This section follows a search for the biaxial strain in the (001) plane that brings the mean nearest-neighbour distance of YAl4GaN6 (Cm) to 1.933 Å, with a tolerance of 0.001 Å, based on PET-OMat-S runs in UPET. Runs are available at -0.5, 0, +0.5 and +1 % and at no other settings, which means the setting in question can only be one of these.

The search begins at 0 %, where the result is 1.927 Å.
It is known that stretching a crystal usually moves its atoms apart. With the current value too low, this pointed the search toward +1 %, and the run there gave 1.933 Å.
That is close enough to 1.933 Å to fall within the tolerance, and no further runs were needed.